### Target volume per atom of MgAgSb (half-Heusler): scan over pressure

This search looked for the pressure at which MgAgSb (half-Heusler) had a volume per atom of 20.9 Å³, within 0.1 Å³. All runs used PBEsol in GPAW 26.7.0. Runs could be carried out only at 0, 1.5, 3 and 6 GPa.

At 0 GPa, the first calculation gave 22.5 Å³. So far the value had been too high. It is established that pressure lowers the volume per atom, so 3 GPa was chosen for the next run, and it gave 21.6 Å³. A straight line through the last two runs reached the target at about 5.3 GPa. The nearest available setting was 6 GPa, which gave 20.9 Å³. This was within the tolerance, and the search ended there.